Looking through crystals of space group Cm for the right band gap

The task is to pick out, from 8 crystals of space group Cm, one with a band gap of 0.5 eV within 0.1 eV. The candidates are calculated singly with HSE06@PBE in GPAW. The crystal structures were relaxed beforehand with PBEsol.

Here is the mean atomic mass of each candidate, which we already know:

| candidate | mean atomic mass (u) |
|---|---|
| Zr5HfN6O3 | 51.11 |
| Sb2As2Te5Se | 111.03 |
| Cd5HgTeSe5 | 107.09 |
| InAlSb2 | 96.33 |
| Al5In2AsP6 | 44.67 |
| YGa5N6 | 43.46 |
| CsK3Se6 | 72.40 |
| Cs2IBrO6 | 56.86 |

Among crystals of space group Cm, a higher mean atomic mass has mostly gone with a smaller band gap in earlier results, so that is our guide here.

Starting with Zr5HfN6O3, we get a band gap of 3.0 eV. The result is above the target, so the next pick has a higher mean atomic mass. That is Sb2As2Te5Se, with 111.03 u, and it gives 0.3 eV. The straight line through the last two results reaches the target at a mean atomic mass of about 106.59 u, so Cd5HgTeSe5, with 107.09 u, is next. It comes out at 0.9 eV. The search ends here without a match. Going by the results so far and the rule that guided the search, the crystal we want should have a mean atomic mass between 107.09 u and 111.03 u, but none of the untried candidates falls in that range. The closest result came from Sb2As2Te5Se, at 0.3 eV.